### Finding the right pressure for the refractive index at 589 nm with excitons of PF3 (P6_3)

The aim was a refractive index at 589 nm with excitons of 1.641 for PF3 (P6_3), within 0.006, by adjusting the pressure. All runs were HSE06+BSE calculations in VASP. The crystal structures themselves come from an earlier relaxation with rev-vdW-DF2. Bear in mind that the only settings available for runs are 0, 1, 2, 3 and 4 GPa.

To begin with I did a run at 0 GPa and got 1.542.

The first run used a setting at one end of the range, and its result was too low. That leaves only the settings on one side, so I tried 2 GPa next, which gave 1.618.

A straight line through the last two runs reaches the target at about 2.6 GPa. The nearest available setting is 3 GPa, which gave 1.638.

That falls within the tolerance, so no further runs were needed.